The question for Al5Cu5Ru2 (R3) is at which biaxial strain in the (0001) plane its density reaches 6.591 g/cm³, within 0.020 g/cm³. We answer it with PET-OMat-S calculations in UPET 0.3.1. Keep in mind that the calculations can only be done at -2, -1, 0, +1 and +2 %.

First up is 0 %, giving 6.692 g/cm³. So far the result is too high. We know that stretching a crystal usually lowers its density, so that points to +1 % as the next setting. It gives 6.603 g/cm³. Close enough to the target of 6.591 g/cm³, so we are done after two runs.